### A search among crystals that contain zinc for a given formation energy

The search covers 11 crystals that contain zinc. The goal is a formation energy of -0.62 eV/atom, within 0.03 eV/atom. Each candidate is calculated in turn with PET-OMat-S in UPET 0.3.1. The volume per atom of each candidate is known from earlier calculations. The table lists it.

| candidate | structure | volume per atom (Å³) |
|---|---|---|
| NaZnP | half-Heusler | 19.330 |
| ZnBe2Al2Ni | Pm | 13.250 |
| Zn2TeSe | P3m1 | 26.600 |
| ZnBe2Al2Pd | Pm | 14.501 |
| ZnCo3C | Pm-3m | 10.392 |
| ZnCo3NiCu3 | P-6m2 | 11.530 |
| Sr2ZnBi2 | Ibam | 34.516 |
| TiZnCu2Se2S2 | Ama2 | 20.835 |
| Zn2Cd3Se2S3 | Cm | 25.021 |
| Zn3Cd2Te2S3 | R3m | 26.199 |
| GdZnHgPt | F-43m | 20.586 |

In crystals that contain zinc, volume per atom and formation energy mostly move in opposite directions, according to earlier results. So a larger volume per atom points to a lower formation energy. This guides the choice.

First comes ZnCo3C, with a formation energy of -0.05 eV/atom. Since this exceeds the target, the search moves to a larger volume per atom. Zn2Cd3Se2S3 has 25.021 Å³ and gives -0.68 eV/atom. The result is below the target, so a crystal with a smaller volume per atom comes next. This is TiZnCu2Se2S2, with 20.835 Å³. Its result is -0.61 eV/atom. This crystal matches the target. The search ends after three runs.